# Finding a target minimum direct gap among crystals that contain sulfur

The aim was to find which of 16 crystals that contain sulfur had a minimum direct gap of 2.253 eV, within 0.080 eV. The minimum direct gap was calculated for one candidate at a time with PBEsol in VASP.

Known values of mean atomic mass for the candidates are listed below.

```
candidate   structure  mean atomic mass (u)
SrHfS3           P3m1                 72.46
Al2AgAuS4      P222_1                 60.88
Zn4SeS3          P3m1                 54.58
MgZn2S3         P-3m1                 41.87
ZrHf2TiS8         I-4                 62.71
Zn3Be2Se4S        R3m                 56.21
Mg2SeS         P4/mmm                 39.91
K2PtS2           Immm                 67.48
LiPt2S3          R-3m                 82.21
PbPS3          P2_1/c                 66.87
Pb8SeS7          P2/m                122.56
Pb5TeS4          I4/m                129.18
KGaTeS            R3m                 67.12
MgS         rock salt                 28.18
BaCuSF         P4/nmm                 62.98
Hf2SeS3          Imm2                 88.69
```

Among crystals that contain sulfur, a higher mean atomic mass mostly went with a smaller minimum direct gap in earlier results, and the search made use of this. The first candidate was Pb5TeS4, with a minimum direct gap of 0.183 eV. Being too low, this pointed to a crystal with a lower mean atomic mass. The choice was SrHfS3, with 72.46 u, and it gave 1.599 eV. A straight line through the last two results put the target at a mean atomic mass of about 46.26 u. Of the crystals left, MgZn2S3 came nearest (41.87 u), and it gave 1.099 eV. The result for MgZn2S3 moved away from the target, against the rule of thumb, so the mean atomic mass was not all that mattered. The search continued. Since the value was too low, MgS was calculated next, as its mean atomic mass of 28.18 u was lower. The result was 3.710 eV. The straight line through the two latest results met the target at a mean atomic mass of about 35.82 u, and Mg2SeS, at 39.91 u, was the nearest candidate left. It gave 2.214 eV. This crystal met the target of 2.253 eV and was therefore the one sought.